**Candidates from crystals that contain cadmium with a prescribed mean nearest-neighbour distance**

The aim of this search is to identify, among 11 crystals that contain cadmium, one whose mean nearest-neighbour distance equals 2.15 Å to within 0.01 Å. Each candidate was calculated individually with UPET at the PET-OMAD-S level.

The following table gives the known mean atomic mass for every candidate.

| candidate | structure | mean atomic mass (u) |
|---|---|---|
| BeCd2HgTe4 | Pm | 118.1 |
| Cd4Te3Se | Cm | 113.9 |
| Mg5CdTe6 | P31m | 83.3 |
| Mg3CdSe2S2 | P3m1 | 50.9 |
| Cd3SnTeSe3 | P3m1 | 102.6 |
| BeCd2Se3 | I-4m2 | 78.5 |
| Cd3Pd3Bi2 | Pm | 134.3 |
| Ga2CdSe4 | I-4 | 81.1 |
| Cd2PdPt | C2/m | 131.6 |
| CsCdSb | P4/nmm | 122.4 |
| MgCdO2 | Pmmn | 42.2 |

The choice of the next candidate draws on earlier results for crystals that contain cadmium, in which a higher mean atomic mass was mostly accompanied by a larger mean nearest-neighbour distance.

Starting with Cd3Pd3Bi2, the calculated mean nearest-neighbour distance is 2.80 Å. The value lies above the target. The next candidate, Mg3CdSe2S2, has a lower mean atomic mass of 50.9 u and yields 2.50 Å. Since the result is too high, a candidate with a lower mean atomic mass was selected, namely MgCdO2 (42.2 u), which gives 2.15 Å. The search thus ends with this crystal, whose value agrees with the target of 2.15 Å within the tolerance.